We want the lattice parameter c of BaMnSb2 (I4/mmm) to come to 23.883 Å, give or take 0.050 Å, by changing the pressure. Each run is a calculation with PBEsol in VASP 6.6.1. Only the following settings are available for runs: 0, 1, 2, 3 and 4 GPa.

The run at 0 GPa comes first and gives 23.998 Å. Because pressure usually shortens the lattice parameters, a result that is too high points toward 2 GPa. Running at 2 GPa, we obtain 23.539 Å.

The target is enclosed by the runs at 0 GPa and 2 GPa, and the setting 1 GPa lies between them. There we find 23.757 Å. Between 0 GPa and 1 GPa, which are adjacent settings, the result crosses the target of 23.883 Å. Neither of them is within the tolerance, however. Of the two, 0 GPa comes closest with 23.998 Å. Drawing a straight line between the two results, we would expect the target at about 0.5 GPa.

It helps to see all the runs together. The table gives them in the order in which they were done.

| pressure (GPa) | c (Å) |
|---|---|
| 0 | 23.998 |
| 2 | 23.539 |
| 1 | 23.757 |